# A target net spin moment per atom among crystals of space group R-3m that contain nitrogen

Which of 11 crystals of space group R-3m that contain nitrogen has a net spin moment per atom of 0.662 μB, within 0.010 μB? To find out, we run PBEsol calculations in Quantum ESPRESSO 7.5, one candidate per run.

Earlier calculations have the density of states near the Fermi level for all the candidates, listed below.

| candidate | DOS within 0.2 eV of the Fermi level (states/eV per atom) |
|---|---|
| CrMoN2 | 0.642 |
| TaCrN2 | 0.484 |
| CrWN2 | 0.542 |
| Mn2NF | 0.736 |
| ZrCrN2 | 0.213 |
| NbCrN2 | 0.511 |
| ZrCoN2 | 0.638 |
| Hf3Cr2N5 | 0.263 |
| Fe2NF | 0.647 |
| TiCrN2 | 0.310 |
| Hf2Cr3CN4 | 0.533 |

Because earlier results for crystals of space group R-3m that contain nitrogen show a higher density of states near the Fermi level mostly paired with a larger net spin moment per atom, the density of states near the Fermi level guides which candidate to try.

Starting with TiCrN2, we get a net spin moment per atom of 0.510 μB.

Below the target. Next is TaCrN2, whose density of states near the Fermi level is higher at 0.484 states/eV per atom, giving 0.439 μB.

So TaCrN2 is a step the wrong way, which tells us there's more to this than the density of states near the Fermi level. Since the value fell short of the target, Fe2NF, with its higher density of states near the Fermi level of 0.647 states/eV per atom, was taken next, giving 0.740 μB.

Taking a straight line through the last two results, the target lands at a density of states near the Fermi level near 0.605 states/eV per atom, so we try ZrCoN2, at 0.638 states/eV per atom, and get 0.231 μB.

This undershoots. The search turns to CrMoN2, whose density of states near the Fermi level is higher at 0.642 states/eV per atom. The result is 0.657 μB.

Here we have it: this crystal is the one we wanted.